**Finding the biaxial strain in the (001) plane that gives InI3 (P2_1/c) the wanted volume per atom**

Using VASP with rev-vdW-DF2, I searched for the biaxial strain in the (001) plane at which the volume per atom of InI3 (P2_1/c) comes to 43.3 Å³, within 0.1 Å³. Calculations were possible at -3, -1.5, 0, +1.5 and +3 %, and at no other settings.

First run at 0 %: 42.9 Å³.

The value so far is too low. Since stretching a crystal usually gives it more volume, the next run goes to +1.5 %, which gives 43.5 Å³. The target of 43.3 Å³ lies between the results for 0 % and +1.5 %, which are neighbouring settings, but neither result is within the tolerance. The closest is +1.5 %, with 43.5 Å³. A straight line between the two results reaches the target at about +1.0 %.